In this exercise I search 10 crystals of space group C2/m that contain selenium for a density of 5.138 g/cm³, within 0.100 g/cm³, calculating one candidate at a time with PET-MAD-S 1.6 in UPET 0.3.1.

The mean atomic mass of each candidate is already known and listed below.

```
candidate   mean atomic mass (u)
Pb8Te4Se3S                   152
Ti3SiSe8                      67
Hf3SnSe8                     107
Ge8Te4Se3S                    85
LiNbSe3                       67
Sn3Te2Se                     115
Sn8Te4Se3S                   108
TiMo2SnSe8                    83
IrSe2                        117
Ge6Te2SeS3                    72
```

I choose the candidates using a trend from earlier results: among crystals of space group C2/m that contain selenium, the density is mostly higher where the mean atomic mass is higher.

1. The first candidate is Ge8Te4Se3S, and its density comes out as 5.830 g/cm³.
2. Since the value is too high, I move to Ge6Te2SeS3, whose mean atomic mass is lower at 72 u. The result is 5.202 g/cm³.

It matches the target of 5.138 g/cm³ within the tolerance, so this is the crystal I was looking for.